Search over the biaxial strain in the (001) plane for a desired strain normal to the plane of MnFe2Ni3 (P4/mmm)

Which biaxial strain in the (001) plane gives MnFe2Ni3 (P4/mmm) a strain normal to the plane of -0.9 %, within 0.1 %? To find out, we ran PBEsol calculations in GPAW at several settings. The available settings for this search are -1, -0.5, +0.5 and +1 %, so the answer has to be taken from these alone.

The initial setting is -0.5 %, and it gives 0.5 %. Because a crystal that is stretched in a plane usually gets thinner across it, a result that is too high tells us which side of the range to try next. We therefore choose +0.5 % and obtain -0.4 %. A straight line through the last two runs reaches the target at about +1.06 %. The nearest available setting is +1 %, which gives -0.9 %. The result is close enough to the target of -0.9 %, and the search stops after three runs.